Determination of the biaxial strain in the (10-10) plane giving a set maximum zone-centre phonon frequency without LO shift for ScInN2 (R-3m)

Question: at which biaxial strain in the (10-10) plane does the maximum zone-centre phonon frequency without LO shift of ScInN2 (R-3m) reach 518.36 cm⁻¹, within 2.00 cm⁻¹? Answered by calculations with MACE-MPA-0 in MACE. The admissible settings are -2, -1, 0, +1 and +2 %, and no others.

First run, at 0 %: 495.21 cm⁻¹.

Below the target, with no direction known from a single run. Run 2, at -2 %: 517.64 cm⁻¹.

The target is 518.36 cm⁻¹, and this result is within the tolerance. Total: two runs.